# Finding the pressure at which ZnBeGe2N4 (I-4) reaches a target volume per atom

For ZnBeGe2N4 (I-4), the question was which pressure would bring the volume per atom to 10.210 Å³, within 0.010 Å³. Runs with PBEsol in the unnamed plane-wave code were made to settle it. The available settings were 0, 1.5, 3 and 4.5 GPa, and no calculations were made between or beyond them.

A first run was made at 3 GPa. It gave 10.061 Å³. The result so far was too low. Since pressure lowers the volume per atom, the next run used 0 GPa, which gave 10.216 Å³. The result was close enough to 10.210 Å³, within the tolerance, and the search stopped here.